This entry looks for the strain along [0001] under uniaxial stress at which Al2In3P5 (R3m) has a minimum direct gap of 1.045 eV, within 0.010 eV. The runs use PBEsol in VASP. The choice of setting is limited to 0, +0.8, +1.6 and +2.4 %.

The search starts at 0 %. The result there is 1.176 eV. The search began at the end of the range. That first value was too high. So the remaining settings all lie on one side. Next comes +0.8 %, which gives 1.114 eV.

A linear estimate from the last two runs puts the target near +1.69 %. The run is made at +1.6 %, the closest available setting. The result is 1.044 eV. The result meets the target within the tolerance. No further runs are needed.